# Looking through crystals that contain bismuth for the right effective hole mass

My goal was to find, among 11 crystals that contain bismuth, one whose effective hole mass comes to 0.573 mₑ within 0.080 mₑ. I ran PBE calculations in SIESTA for one candidate at a time. All structures had been relaxed with PBEsol first, and I used them as they were. The table below lists the band gap of each candidate, which I took from earlier calculations.

```
candidate,structure,band gap (eV)
ZnSnBi2O6,R3,3.1
NbZn2BiN4,Pm,0.8
Li2NbBiO6,R-3,1.4
Sc3BiN4,C2/m,0.6
Sc2AlBiO6,Cm,1.8
In3BiO6,R3,1.8
LaAl2BiO6,R32,2.7
LuGa2BiO6,P-3m1,1.7
NbBiO4,Cmmm,1.4
LiNbBi2O6,Pm,2.5
ScAl2BiO6,R32,2.4
```

For crystals that contain bismuth, previous results suggest that a larger band gap tends to mean a larger effective hole mass, and I picked candidates accordingly.

I started with In3BiO6, whose effective hole mass came out at 2.324 mₑ.

The result exceeded the target, and a candidate with a smaller band gap was chosen, Sc3BiN4 at 0.6 eV. This gave 0.412 mₑ.

Joining the last two results with a straight line, I expected the target at a band gap of roughly 0.7 eV. So I took NbZn2BiN4 (0.8 eV) and got 0.661 mₑ.

I've now made three runs in total and found no crystal that fits. Given the rule I followed in choosing candidates, the results point to a band gap somewhere from 0.6 eV to 0.8 eV, yet no remaining candidate sits in that interval. NbZn2BiN4 came nearest, with 0.661 mₑ.